Our task is to locate the share of Ti replaced by Nb that brings the lattice parameter a of TiB2 (P6/mmm) to 3.014 Å, within 0.001 Å, by means of HSE06 calculations in the unnamed code. The admissible settings for a run are 0, 4.17, 6.25 and 12.5 %. No other values can be treated.

Starting at 6.25 %, we obtain 3.021 Å. The result lies above the target. To learn in which direction to move, we make a second run at 12.5 % and obtain 3.025 Å. The last step went in the wrong direction, so the next run is made on the other side, at 4.17 %. It gives 3.019 Å. We have moved the right way but have not yet gone far enough. A run at 0 % gives 3.014 Å. The target of 3.014 Å is reached at 0 %, where the value is 3.014 Å. The search took four runs in total.